### Finding a target effective hole mass among crystals that contain sulfur

Among 10 crystals that contain sulfur, we want one whose effective hole mass is 0.55 mₑ, within 0.04 mₑ. The effective hole mass comes from MS2 calculations in VASP 6.6.1, one crystal at a time. The crystal structures were relaxed beforehand with another method, r2SCAN. We already know the minimum direct gap of every candidate from earlier calculations:

```
candidate  structure  minimum direct gap (eV)
Zn6Te4SeS       C222                    1.323
Ag3BiS3          R3c                    1.471
MgPbSeS        P-6m2                    1.269
Mg2PbSe2S     Cmc2_1                    2.606
Mg2GeSnS6         R3                    1.709
Cd6Te4SeS       C222                    0.819
K2As4S7         C2/c                    2.242
Zn2SeS            Cm                    2.022
Zn2SeS          P3m1                    1.801
Zn4Te2SeS       P3m1                    0.596
```

Earlier results for crystals that contain sulfur show a pattern. Those with a larger minimum direct gap mostly have a larger effective hole mass. This guides our choice.

The first candidate is Mg2PbSe2S. The calculation gives 1.21 mₑ. This is too high. So we pick a crystal with a smaller minimum direct gap: Mg2GeSnS6, with 1.709 eV. It gives 0.78 mₑ. From the last two points, a straight line suggests a minimum direct gap near 1.229 eV. We take MgPbSeS, which has 1.269 eV. The result is 0.34 mₑ. A linear estimate from the last two results gives a minimum direct gap of about 1.479 eV. Among the crystals left, Ag3BiS3 is nearest, at 1.471 eV. It gives 0.47 mₑ. After four runs, no crystal was found. The results point to a minimum direct gap from 1.471 eV to 1.709 eV. None of the remaining candidates falls in this window. Ag3BiS3 came closest, at 0.47 mₑ.